Among 8 crystals that contain indium, one with a volume per atom within 0.2 Å³ of 28.7 Å³ is sought. Calculations with PET-OMat-S in UPET 0.3.1 are run for one candidate at a time. For each candidate, the table gives the mean atomic mass, which is known beforehand.

```
candidate,structure,mean atomic mass (u)
YGaInN3,I4mm,52.58
ScGaIn2N4,R-3m,50.04
Al2InN3,P-3m1,35.13
InSb2,P6/mmm,119.45
In2Ni3Ag3,Pm,91.17
Ga3InN4,Pc,47.50
Al4GaInN6,P3m1,31.38
Y3Ga2InN6,Cm,50.42
```

For crystals that contain indium, earlier results suggest that the volume per atom is mostly larger where the mean atomic mass is higher. Candidates are chosen with this in mind. First in line is In2Ni3Ag3, with a volume per atom of 15.8 Å³. Too low. The search turns to InSb2, whose mean atomic mass of 119.45 u is higher, and finds 28.6 Å³. This crystal is the one that was looked for, found after two runs.